This section describes a search over 8 crystals that contain zinc. The target is a Young's modulus of 46 GPa, with a tolerance of 2 GPa, and each Young's modulus is computed with LDA in CP2K 2026.2, one candidate at a time.

The table below gives the volume per atom for each candidate, taken from earlier calculations.

| candidate | structure | volume per atom (Å³) |
|---|---|---|
| ZnCd2Se3 | P3m1 | 25.554 |
| ZnNi2Ge | Heusler | 11.373 |
| Zn2Hg2SeS3 | P3m1 | 22.298 |
| Mg2ZnCdO4 | P3m1 | 12.653 |
| ZnO | zinc blende | 11.503 |
| Zn4Te3Se | Pmm2 | 25.890 |
| Ca3ZnO4 | R-3m | 12.139 |
| ZnCd2Te3 | P3m1 | 31.428 |

In crystals that contain zinc, as earlier results show, the Young's modulus mostly decreases as the volume per atom becomes larger. This served as our guide in the search.

The search begins with Ca3ZnO4. Its Young's modulus is 156 GPa.

To bring the value down, we take ZnCd2Te3, which has a larger volume per atom (31.428 Å³). This gives 47 GPa.

That matches the target of 46 GPa, and the search stops after two runs.